At which biaxial strain in the (001) plane does La2Sb (I4/mmm) reach a volume per atom of 31.69 Å³, within 0.05 Å³? We answer that by running PBEsol calculations in VASP. We can only run it at -0.8, 0, +0.8 and +1.6 %, so those are the settings to pick from.

We start at 0 % and get 31.38 Å³. So far the result is too low. The physics helps here: stretching a crystal usually gives it more volume. Following that, we pick +0.8 %, which comes out at 31.72 Å³. That lands inside the tolerance around the target of 31.69 Å³, so we stop.